Which of 13 crystals that contain zinc has a volume per atom of 9.605 Å³, within 0.900 Å³? The volume per atom is calculated with MACE-MPA-0 in MACE 0.3.16, one candidate at a time. Candidates and their mean atomic masses, known in advance:

| candidate | mean atomic mass (u) |
|---|---|
| ZnCuTe2 (P4/mmm) | 96.03 |
| Mg3Zn2O5 (R-3m) | 28.37 |
| ZnSnN2 (R-3m) | 53.03 |
| MgZn3Te4 (Pm) | 91.36 |
| VZn3 (Fmmm) | 61.77 |
| Mg2Zn2Te3Se (Fmm2) | 80.14 |
| SrScTaZnO6 (F-43m) | 47.49 |
| Mg3ZnCd4O8 (P1) | 44.75 |
| ZnCd2HgTe4 (Pm) | 125.15 |
| Mg4ZnO5 (R-3m) | 24.26 |
| Zn5Te2SeS2 (C222_1) | 72.52 |
| ZnCdSe2 (P-4m2) | 83.93 |
| Nd2VZnO6 (P4/mmm) | 50.08 |

Previous results show that, for crystals that contain zinc, the mean atomic masses and volumes per atom mostly rise together: a higher mean atomic mass goes with a larger volume per atom. The choice was made accordingly. Nd2VZnO6 is calculated first: 12.038 Å³. Since the result is too high, Mg3ZnCd4O8 follows, its mean atomic mass being lower at 44.75 u. It gives 14.434 Å³. Departure from the rule of thumb at Mg3ZnCd4O8: the result moved away from the target. More than the mean atomic mass is involved. The search is continued. To bring the value down, Mg3Zn2O5 is calculated (mean atomic mass 28.37 u, lower): 9.859 Å³. This crystal is the one sought, and the search ends here.